### Finding the pressure that gives V (bcc) a chosen density of states near the Fermi level

For V (bcc), we look for the pressure at which the density of states near the Fermi level equals 1.56 states/eV per atom within 0.01 states/eV per atom. Each run uses LDA in VASP. The setting must come from the list 0, 4, 8, 12 and 16 GPa, as these are the only values at which a run is possible.

The search opens with a run at 0 GPa. It yields 1.68 states/eV per atom. With the first run at the outermost setting and its value too high, all remaining settings lie on a single side. The calculation therefore continues with 4 GPa, which yields 1.64 states/eV per atom. The last two runs, joined by a straight line, point to roughly 12.0 GPa. We choose 12 GPa, the nearest available setting, and find 1.58 states/eV per atom. From a linear estimate through the last two points, the target lies at about 14.7 GPa. At 16 GPa, the closest available setting, the calculation gives 1.56 states/eV per atom. The value falls within the tolerance, which concludes the search.